## Solving for the share of S replaced by Se at which Mo2TeS3 (single layer) reaches a target band gap

Task: find the share of S replaced by Se that brings the band gap of Mo2TeS3 (single layer) to 1.513 eV. The result may deviate by 0.006 eV. We compute with r2SCAN in GPAW. The search is limited to the settings 0, 16.7, 66.7, 83.3 and 100 %.

We start at 66.7 %. The result is 1.443 eV. This is too low. One run does not show which way to go. A second run at 83.3 % gives 1.422 eV. The linear estimate from the last two runs is about 11 %. We run the nearest setting, 16.7 %. The result is 1.491 eV. Right direction, too small a step. The next run goes further, to 0 %. It returns 1.514 eV. That lies within the tolerance. The search took four runs.